Using r2SCAN in the unnamed code, we look for the strain along [111] under uniaxial stress that gives Na2WO4 (spinel) a density of 5.229 g/cm³, within 0.005 g/cm³. Calculations are available only at the following settings: -4.5, -3, -1.5 and 0 %.

The first run, at 0 %, gives 5.199 g/cm³.
It helps here to recall that stretching a crystal usually lowers its density. The value obtained so far is too low, so the next run uses -3 %, on the side this indicates, and yields 5.263 g/cm³.
Drawing a straight line through the last two results, we expect the target at about -1.4 %. The closest setting we can use is -1.5 %. It gives 5.232 g/cm³.
With this result inside the tolerance, the search is complete. It took three runs.